### Setting the maximum zone-centre phonon frequency without LO shift of SiTe2 (CdI2 type) by biaxial strain in the (0001) plane

For SiTe2 (CdI2 type), we look for the biaxial strain in the (0001) plane that brings the maximum zone-centre phonon frequency without LO shift to 285 cm⁻¹, to within 1 cm⁻¹, using rVV10 calculations in the unnamed plane-wave code. The available settings are limited to -1.2, 0, +1.2 and +2.4 %.

We start at 0 %, which gives 266 cm⁻¹.

The result falls short of the target. To see which way to go, a second run at −1.2 % follows, giving 261 cm⁻¹.

The last step went the wrong way, so the next run is at +2.4 %, on the other side. It gives 285 cm⁻¹.

That falls within tolerance, which finishes the search in three runs.